A crystal with a minimum direct gap of 2.25 eV (tolerance 0.08 eV) is sought among 10 crystals that contain lead. Each candidate is calculated in turn, using RPBE in GPAW.

The table below lists the mean nearest-neighbour distance for each candidate, as obtained in earlier calculations.

```json
[
  {"candidate": "PbTe (rock salt)", "mean nearest-neighbour distance (Å)": 3.319},
  {"candidate": "ZrTiPb2O6 (I4/m)", "mean nearest-neighbour distance (Å)": 2.155},
  {"candidate": "Mg2PbSe3 (P-3m1)", "mean nearest-neighbour distance (Å)": 2.856},
  {"candidate": "HfTiPb2O6 (I4/m)", "mean nearest-neighbour distance (Å)": 2.155},
  {"candidate": "PbSe (rock salt)", "mean nearest-neighbour distance (Å)": 3.143},
  {"candidate": "PbTiO3 (cubic perovskite)", "mean nearest-neighbour distance (Å)": 2.167},
  {"candidate": "Pb2SbBr (P3m1)", "mean nearest-neighbour distance (Å)": 3.145},
  {"candidate": "Si5PbC6 (P31m)", "mean nearest-neighbour distance (Å)": 1.935},
  {"candidate": "TiSnPb2O6 (I4/m)", "mean nearest-neighbour distance (Å)": 2.149},
  {"candidate": "PbF2 (fluorite)", "mean nearest-neighbour distance (Å)": 2.629}
]
```

For crystals that contain lead, a larger mean nearest-neighbour distance has mostly been found together with a smaller minimum direct gap in earlier results. The next candidate was selected on this basis.

Starting with PbTiO3, a minimum direct gap of 1.71 eV is obtained. The value falls short of the target. A smaller mean nearest-neighbour distance is chosen, that of TiSnPb2O6 (2.149 Å), giving 2.21 eV. With this result the search ends, since this crystal is the one being looked for.